For GaAlN2 (P4/mmm), the strain along [110] under uniaxial stress giving a minimum direct gap of 2.295 eV within 0.008 eV is searched for, using PBE+D3(BJ) as implemented in the unnamed plane-wave code. The settings considered here are restricted to -0.5, 0, +0.5 and +1 %.

The first run, at +1 %, yields 2.142 eV. The first calculation used the setting at one end of the range and gave a value below the target. The search was accordingly restricted to the remaining side, where +0.5 % yielded 2.210 eV. A linear estimate from the last two runs places the target near −0.12 %. The closest setting available is 0 %, and it yields 2.274 eV. The change was in the correct direction but insufficient. A run further on, at −0.5 %, yields 2.293 eV. The target is thus reached within the tolerance, and the search was completed after four runs.